### Change in volume per atom among point defects in crystals that contain antimony

This search looks for a crystal among 8 point defects in crystals that contain antimony whose change in volume per atom comes to -1.465 %, to within 0.070 %. Each is calculated in turn with r2SCAN in the unnamed plane-wave code. For each candidate, distance to the site's neighbours is already known from earlier calculations:

| candidate | crystal structure | defect | mean distance to neighbours (Å) |
|---|---|---|---|
| GaInSb2 | R3m | Cd-doped, cell of 32 atoms | 2.764 |
| CdSbO3 | R3 | Ga-doped, cell of 40 atoms | 2.099 |
| Na2BiSbO4 | C2 | F-doped, cell of 32 atoms | 2.300 |
| EuZn2Sb2 | P-3m1 | In-doped, −2% biaxial strain in the (0001) plane, cell of 30 atoms | 2.821 |
| AlSb | zinc blende | As-doped, cell of 54 atoms | 2.790 |
| AlGaInSb3 | Cm | Ge-doped, cell of 36 atoms | 2.546 |
| ZnSnSb2 | I-42d | Ge-doped, cell of 40 atoms | 2.683 |
| Ga6Sb3As2P | Cm | Te-doped, cell of 24 atoms | 2.733 |

Guide for the selection: in earlier results for point defects in crystals that contain antimony, distances to the site's neighbours and changes in volume per atom mostly rise together.

Starting point F-doped Na2BiSbO4, result -0.372 %. Result too high. Next candidate Ga-doped CdSbO3, distance to the site's neighbours 2.099 Å, smaller than before. Result -1.471 %. Match found after two runs: this is the crystal that was sought.